Surface energy among films that contain tin

We search 9 films that contain tin for a surface energy of 0.214 J/m², within 0.020 J/m², calculating one candidate at a time with SevenNet-0 in SevenNet 0.13.0.

The table below lists the mean nearest-neighbour distance of each candidate from earlier calculations.

| candidate | crystal structure | film | mean nearest-neighbour distance (Å) |
|---|---|---|---|
| Cu2AgAuSn2(100) | I4mm | 8.4 Å | 2.68 |
| SnPb3Te3Se(110) | P4/mmm | 16.1 Å | 3.08 |
| ZnSnO3(100) | C2/m | 12.6 Å | 1.98 |
| AuPtSn8(010) | C222 | 11.8 Å | 2.81 |
| Cu2AgSn(010) | P2_1/m | 9.0 Å | 2.69 |
| Sn2Pb3Se3S2(11-20) | R-3m | 4.3 Å | 2.72 |
| MgSnN2(11-20) | P-6m2 | 7.5 Å | 2.12 |
| CuAg2Sn(100) | Pmn2_1 | 4.6 Å | 2.80 |
| GeSn(100) | Fmmm | 8.2 Å | 2.73 |

Among films that contain tin, a larger mean nearest-neighbour distance has mostly gone with a lower surface energy in earlier results, and the search uses this as a guide. For the first candidate, Cu2AgSn(010), the surface energy comes out as 0.725 J/m². This lies above the target. With its larger mean nearest-neighbour distance of 3.08 Å, SnPb3Te3Se(110) is calculated next and gives 0.126 J/m². This is too low, so a crystal with a smaller mean nearest-neighbour distance is next: AuPtSn8(010), with a mean nearest-neighbour distance of 2.81 Å. It gives 0.169 J/m². Being below the target, this calls for a smaller mean nearest-neighbour distance. CuAg2Sn(100), at 2.80 Å, gives 0.620 J/m². The search produced no match. Its rule and the results obtained narrow the required mean nearest-neighbour distance to between 2.80 Å and 2.81 Å, and no candidate still untested lies in that range. Of the crystals computed, AuPtSn8(010) gave the closest value, 0.169 J/m².